# Screening films that contain oxygen by electron affinity

The task is to find, among 10 films that contain oxygen, one whose electron affinity is 4.29 eV within 0.10 eV. The electron affinity comes from PBE calculations in SIESTA 5.4.2, run for one candidate at a time.

Earlier calculations already provide the mean nearest-neighbour distance of all candidates:

```
candidate        crystal structure    film  mean nearest-neighbour distance (Å)
TiO2(10-11)                 P3_121   3.9 Å                                 1.88
AlGaO3(100)                   C2/m  17.7 Å                                 1.83
GeO2(100)                 P4_12_12   5.0 Å                                 1.80
ScInCdO4(11-20)                R3m   5.2 Å                                 2.07
Mg2CdO3(110)                I4/mmm   8.9 Å                                 2.16
Na2PtO2(010)                  Immm   9.3 Å                                 2.15
CaSc2CO2(100)               I4/mmm   3.9 Å                                 2.10
Ba2SnO4(001)                I4/mmm  13.3 Å                                 2.29
HfSiO4(110)                  F-43m  11.7 Å                                 1.69
LiTaO3(11-20)                  R3c   5.1 Å                                 1.88
```

The choice follows a trend seen in earlier results for films that contain oxygen: those with a larger mean nearest-neighbour distance mostly have a smaller electron affinity.

For LiTaO3(11-20), the first candidate, the result is 2.36 eV. To bring the value up, the next candidate has a smaller mean nearest-neighbour distance: HfSiO4(110) (1.69 Å). The result is 4.32 eV. That is within the tolerance, so this crystal is the one being looked for.